We look for the pressure at which MoC (P6_3/mmc) has a volume per atom of 10.37 Å³, within 0.02 Å³, using r2SCAN calculations in the unnamed code. Calculations are available only at the following settings: 0, 4, 8 and 12 GPa.

We start at 0 GPa and obtain 10.42 Å³.

The value so far is too high. Since pressure lowers the volume per atom, the next run moves to 4 GPa, which gives 10.30 Å³.

Neither 0 GPa nor 4 GPa gives a result within the tolerance, although the target of 10.37 Å³ falls between them and no setting lies in between. Of the two, 0 GPa comes closer, with 10.42 Å³. A straight line through both results meets the target at roughly 1.7 GPa.